### Finding the pressure that sets the volume per atom of LaP (rock salt)

Question: at which pressure does the volume per atom of LaP (rock salt) reach 24.95 Å³, within 0.10 Å³? We answer this with LDA calculations in CP2K. Runs can be done at 0, 2, 4, 6 and 8 GPa and nowhere else. Any answer has to come from one of these settings.

The search begins at 2 GPa, with a result of 25.77 Å³. The last result is too high. The relevant physics is that pressure lowers the volume per atom. 4 GPa lies on the side this suggests. Its result is 25.23 Å³. Not far enough yet. Continuing in the same direction, we try 6 GPa. This gives 24.74 Å³. 4 GPa and 6 GPa are neighbours among the available settings. Their results bracket the target of 24.95 Å³. Neither result is close enough. The better of the two is 6 GPa, which gives 24.74 Å³. On a straight line between them, the target would sit at about 5.1 GPa.

The table below lists every run described above, in the order it was made.

```
pressure (GPa),volume per atom (Å³)
2,25.77
4,25.23
6,24.74
```